The biaxial strain in the (001) plane at which Ge2SiN4 (Cc) attains a chosen minimum direct gap

For Ge2SiN4 (Cc), we searched for the biaxial strain in the (001) plane that brings the minimum direct gap to 2.608 eV, allowing a deviation of 0.009 eV, using PBEsol as implemented in VASP. Runs are available at -1.5, -1, -0.5 and 0 % and at no other settings.

At 0 %, the starting point, the result is 2.533 eV.
Because the first run was already at a limit of the range and came out too low, the remaining choices all fall on one side. -0.5 % was next in line and produced 2.602 eV.
That result lies within the tolerance, and no further runs were needed. The search took two runs in total.